To find the strain along [001] under uniaxial stress at which Ba2ZrPbO6 (P4/mmm) has a density of 7.23 g/cm³ (within 0.01 g/cm³), I ran r2SCAN calculations in the unnamed code. Runs are restricted to the following settings: -1, 0, +1 and +2 %.

The first run, at 0 %, gives 7.27 g/cm³. So far the value is too high. The next setting follows from the fact that stretching a crystal usually lowers its density, which points to +2 %. Its result is 7.19 g/cm³. The straight line through the two most recent points crosses the target at about +1.0 %. Running at +1 %, the nearest option, gives 7.23 g/cm³. That result is within the tolerance of the target, which ends the search.